Finding a crystal with a wanted refractive index among crystals of space group Cmmm

Among 11 crystals of space group Cmmm, one with a refractive index of 1.66, within 0.02, is sought. Candidates are calculated one at a time with PBEsol in VASP 6.6.1. Each candidate's minimum direct gap is known from earlier calculations and appears in the following table.

| candidate | minimum direct gap (eV) |
|---|---|
| Rb2Ca2BrCl5 | 4.640 |
| CaMgC4 | 2.473 |
| HfSiSn2O8 | 2.172 |
| CsAsBr4 | 1.659 |
| RbKAl2F8 | 7.133 |
| Ca3ZnO4 | 2.960 |
| YTaO4 | 2.700 |
| TiSnO4 | 1.683 |
| TaAlO4 | 1.810 |
| Hf2SiGeO8 | 1.576 |
| HfSi2SnO8 | 2.780 |

The choice rests on earlier results for crystals of space group Cmmm, in which a larger minimum direct gap mostly comes with a lower refractive index. The search starts with HfSi2SnO8, which gives 2.05. The result is too high. Next is Rb2Ca2BrCl5, whose minimum direct gap is larger at 4.640 eV, and it gives 1.66. Its result matches the target of 1.66 within the tolerance, and the search stops after two runs.